### Share of Fe replaced by Pd as a handle on the density of FeCoNi (P3m1)

The goal is a density of 10.340 g/cm³, within 0.060 g/cm³, for FeCoNi (P3m1). The setting to adjust is the share of Fe replaced by Pd, and each run uses PBEsol in VASP 6.6.1. The settings that can be run are 0, 33.3, 66.7 and 100 %, and nothing in between.

Starting at 66.7 %, the result is 9.906 g/cm³. This is too low, and a single run does not show which way to go, so a second run is made at 33.3 %. It gives 9.474 g/cm³. Wrong direction. On the other side, at 100 %, the result is 10.330 g/cm³. That is close enough to 10.340 g/cm³ to lie within the tolerance, so the search stops after three runs.

In the table that follows, the runs described above are given in the same order as they were run.

```
share replaced (%),density (g/cm³)
66.7,9.906
33.3,9.474
100,10.330
```